### Search over biaxial strain in its plane for a target minimum direct gap of Pb2SeS (single layer)

For Pb2SeS (single layer), the question was at which biaxial strain in its plane its minimum direct gap would equal 1.88 eV, within 0.01 eV. It was answered with HSEsol calculations run in VASP. The crystal structures had been relaxed with PBEsol before these calculations. The settings open to the runs were limited to -1.6, -0.8, 0, +0.8 and +1.6 %.

The starting point was -0.8 %, where the value came out as 1.78 eV. The value fell short of the target, and one run alone gave no direction. A run at -1.6 % followed and gave 1.75 eV. From the last two runs, a linear estimate placed the target near +1.87 %. The closest setting that could be used was +1.6 %, where the value was 1.92 eV. The straight line through the two latest points met the target at about +0.85 %. At +0.8 %, the nearest available setting, the result was 1.87 eV. That value was close enough to 1.88 eV, and the search stopped there, having taken four runs.